# Finding a crystal with a required band gap among crystals that contain oxygen

We wish to identify which of 11 crystals that contain oxygen comes within 0.2 eV of a band gap of 7.3 eV. Each candidate is calculated separately in GPAW with PBEsol+D3. All structures had been relaxed beforehand, using PBE. The table below gives the mean atomic mass of each candidate, which is known in advance.

| candidate | structure | mean atomic mass (u) |
|---|---|---|
| LiBO2 | I-42d | 12 |
| SiSb2O7 | P6_3/m | 38 |
| SiO2 | C222_1 | 20 |
| AlGa2InO6 | Cm | 38 |
| GaSbO4 | P3_121 | 43 |
| MgZnO2 | Cmmm | 30 |
| Mg2Al3GaO8 | C2/m | 23 |
| SnSiO4 | Cmmm | 35 |
| Al2GaInCd2O8 | Pm | 42 |
| AlGaIn2O6 | Cm | 42 |
| MgO | wurtzite | 20 |

For crystals that contain oxygen, earlier results suggest a simple rule: where the mean atomic mass is higher, the band gap is mostly smaller. We let this rule guide the search.

A first calculation is made for GaSbO4. The result is 2.1 eV.

The result falls short of the target. Following the rule of thumb, we move to a lower mean atomic mass and calculate LiBO2, whose mean atomic mass is 12 u. The result is 7.2 eV.

Since the value lies within the tolerance, this is the crystal we set out to find. In total the search required two runs.